The question addressed was at what pressure the volume per atom of MgFePbH6 (F-43m) would be 8.250 Å³, with a tolerance of 0.080 Å³. It was answered by a series of MACE-MPA-0 calculations in MACE 0.3.16. No settings other than 0, 4, 8, 12 and 16 GPa could be used for the runs.

Starting at 0 GPa, the calculation gave a value of 9.154 Å³. The current value was too high, and because pressure lowers the volume per atom, the search turned to the side this implied. At 8 GPa the result was 8.267 Å³. As this was within the tolerance, the search stopped at that point.